## Which pressure gives Li2AgP (P6_3/mmc) the mean nearest-neighbour distance we want

I search for the pressure that gives Li2AgP (P6_3/mmc) a mean nearest-neighbour distance of 2.4895 Å, within 0.0050 Å. The runs use MACE-MPA-0 in MACE 0.3.16. The available runs cover 0, 1.5, 3 and 4.5 GPa, with nothing in between.

My first run is at 1.5 GPa. It gives 2.5005 Å. The value so far is too high. Since pressure usually brings the atoms closer together, I move to 3 GPa, which gives 2.4779 Å. Although 2.4895 Å falls between the results for the neighbouring settings 1.5 GPa and 3 GPa, neither of them comes within the tolerance, so the search ends without a match. Of the two, 1.5 GPa comes closest with 2.5005 Å, and interpolating linearly between them puts the target near 2.2 GPa.